The band gap of BN (Fmm2) is to be brought to 4.026 eV, within 0.010 eV, by adjusting the strain along [001] under uniaxial stress. Each run is an r2SCAN calculation in Quantum ESPRESSO 7.5. The crystal structures had previously been relaxed with rev-vdW-DF2. The settings open to calculation are restricted to -3, -2, -1 and 0 %.

At 0 %, the starting point, the result is 3.953 eV. The search began at the end of the range. That first value was too low. So the remaining settings all lie on one side. Next comes -2 %, which gives 4.109 eV. Drawing a straight line through the two latest results gives roughly -0.9 %. The run is made at -1 %, the nearest available, and returns 4.030 eV. The result meets the target within the tolerance, and the search stops here, after three runs.